Target: a bulk modulus of 240 GPa, within 9 GPa, among 9 crystals of two elements. Each candidate is calculated in turn using r2SCAN in the unnamed plane-wave code. For each candidate, the shortest interatomic distance from earlier calculations is as follows.

| candidate | structure | shortest distance (Å) |
|---|---|---|
| LiI | rock salt | 3.009 |
| Li2O | antifluorite | 1.980 |
| NaBr | rock salt | 2.974 |
| InN | wurtzite | 2.161 |
| BaS3 | P-42_1m | 2.078 |
| NbP | I4_1md | 2.540 |
| FeGe2 | I4/mcm | 2.457 |
| VO2 | rutile | 1.909 |
| VN | rock salt | 2.052 |

For crystals of two elements, earlier data link a larger shortest interatomic distance to a lower bulk modulus in most cases, and this steers the selection.

Starting with BaS3, the calculated bulk modulus is 38 GPa.

Too low, so the search moves to a smaller shortest interatomic distance and takes Li2O, with 1.980 Å. The result is 87 GPa.

That is too low. The next candidate has a smaller shortest interatomic distance: VO2 (1.909 Å), which gives 242 GPa.

This crystal is the one sought, and the search ends.